To find the pressure at which Sn6As3I2Cl (C2/m) attains a mean nearest-neighbour distance of 3.002 Å, within 0.002 Å, we performed a series of MACE-MPA-0 calculations with MACE. Since runs are possible only at 0, 0.5, 1 and 1.5 GPa, the answer is restricted to these values.

Starting at 0 GPa, we obtain 3.016 Å. It is known that pressure usually brings the atoms closer together. As the current result was too high, this pointed to 1 GPa as the next setting, and the run there gave 2.989 Å.

From a linear estimate through the previous two runs, the target should lie at about 0.52 GPa. The closest setting that can be used is 0.5 GPa, and it gives 3.002 Å. The result is thus within the tolerance, and the search concluded after three runs in total.